## Finding the right biaxial strain in the (001) plane for a chosen mean nearest-neighbour distance in K2Li3GaO4 (P2_1/c)

The aim is to find the biaxial strain in the (001) plane that gives K2Li3GaO4 (P2_1/c) a mean nearest-neighbour distance of 2.0583 Å, within 0.0005 Å. This is worked out with a series of calculations using PET-OMat-S+D3(BJ) in UPET 0.3.1. The possible settings are -1.6, -0.8, 0, +0.8 and +1.6 %. Runs at other values are not an option.

We start at 0 % and get 2.0543 Å. Physics gives a clear hint here, since stretching a crystal usually moves its atoms apart. As the value so far is too low, the next step is +0.8 %, which yields 2.0569 Å. A straight line through the last two runs reaches the target at about +1.23 %. The nearest available setting is +1.6 %, which gives 2.0581 Å. This is close enough to the target of 2.0583 Å, and the search stops.